**Searching crystals that contain sulfur for a target bulk modulus**

Which of 11 crystals that contain sulfur has a bulk modulus of 19.25 GPa, within 4.00 GPa? Candidates are calculated one at a time with MACE-MPA-0 in MACE 0.3.16. From earlier runs, the volume per atom of each candidate is as follows.

```
candidate   structure  volume per atom (Å³)
CuPbS2         P4/mmm                20.888
Zn3CdSe2S2        R3m                23.433
ZrS           WC type                17.716
ScAlGaInS6         R3                19.965
Li2TaNbS6      Pmc2_1                20.602
MgZrS3             Cm                22.465
TaAu3Te2S2       Cmm2                28.438
HfTiS4           Cmmm                21.095
Zn4TeS3          P3m1                22.302
MgZn4S3O2        Imm2                16.871
CoAuAs2S2        P2_1                16.966
```

Earlier results for crystals that contain sulfur show that those with a larger volume per atom mostly have a lower bulk modulus. This guides the choice among the candidates. For CoAuAs2S2, the first candidate, the calculated bulk modulus is 110.70 GPa. With the value too high, Zn3CdSe2S2 comes next for its larger volume per atom of 23.433 Å³, and it gives 56.51 GPa. A linear estimate from the last two results places the target near a volume per atom of 27.880 Å³. The closest remaining candidate is TaAu3Te2S2 (28.438 Å³), which gives 19.86 GPa. Close enough to 19.25 GPa. This crystal is the one, found after three runs.